We have 14 crystals of space group R3m that contain chlorine. We want one with a minimum direct gap of 2.5 eV, give or take 0.2 eV. Each candidate is calculated separately with HSE06@PBE in GPAW 26.7.0. The structures were relaxed beforehand. That was done with PBEsol.

For each candidate, the mean atomic mass is already known. Here it is:

\begin{tabular}{lr}
\hline
candidate & mean atomic mass (u) \\
\hline
Pb2ClF3 & 84.47 \\
Rb2TeI3Cl3 & 87.29 \\
RbClO3 & 33.78 \\
Cs2SiI3Cl3 & 86.77 \\
Cs2Tl2I3Cl3 & 116.16 \\
CsPbCl3 & 89.29 \\
Sr2ClF3 & 44.61 \\
CsGeCl3 & 62.38 \\
CsClO3 & 43.27 \\
Ca2ClF3 & 28.77 \\
CsS3Cl & 52.91 \\
KClO3 & 24.51 \\
Rb2SeI3Cl3 & 81.88 \\
Rb2TeBr3Cl3 & 71.62 \\
\hline
\end{tabular}

We can lean on earlier results for crystals of space group R3m that contain chlorine. In those, the minimum direct gap is mostly smaller where the mean atomic mass is higher. So we pick candidates with that in mind.

1. The first candidate is Rb2TeBr3Cl3. Its minimum direct gap comes out at 3.2 eV.
2. The value is above the target. Next comes a crystal with a higher mean atomic mass: Rb2SeI3Cl3, at 81.88 u. Its result is 2.3 eV.

That is close enough to the target. This crystal is the one, and it took two runs to find.